Here we look for a crystal with a maximum zone-centre phonon frequency without LO shift of 320.68 cm⁻¹, within 9.00 cm⁻¹, among 12 crystals of space group P-4m2. One candidate at a time is calculated with PBEsol using VASP 6.6.1. From earlier calculations we already know the bulk modulus of each candidate. The table lists them.

```
candidate   bulk modulus (GPa)
InAlSb2                  48.22
Zn2TeS                   61.62
ZnCd3S4                  65.41
Hg2TeS                   49.33
Cd2TeS                   50.07
In4AsP3                  63.88
SiC3                    289.16
Sr2CdSe2F2               54.87
Ca2CdSe2F2               60.96
Si3Sn                    75.68
In4Sb3N                  53.58
MgCdTe2                  38.70
```

Earlier results for crystals of space group P-4m2 show that those with a higher bulk modulus mostly have a higher maximum zone-centre phonon frequency without LO shift. We can use this to guide the choice. The first candidate is InAlSb2, and its maximum zone-centre phonon frequency without LO shift comes out as 307.82 cm⁻¹. Because the result is too low, we choose In4Sb3N, whose bulk modulus of 53.58 GPa is higher. Its result is 293.18 cm⁻¹. Contrary to expectation, In4Sb3N moved the result away from the target. The bulk modulus alone does not decide the outcome, and the search goes on. Because the result is too low, we choose Zn2TeS, whose bulk modulus of 61.62 GPa is higher. Its result is 263.63 cm⁻¹. This time the rule of thumb did not hold: Zn2TeS took us further from the target. Clearly the bulk modulus is not the only factor, so we go on. Because the result is too low, we choose Si3Sn, whose bulk modulus of 75.68 GPa is higher. Its result is 454.03 cm⁻¹. Because the result is too high, we choose In4AsP3, whose bulk modulus of 63.88 GPa is lower. Its result is 320.84 cm⁻¹. This is the crystal we were looking for, so the search is finished.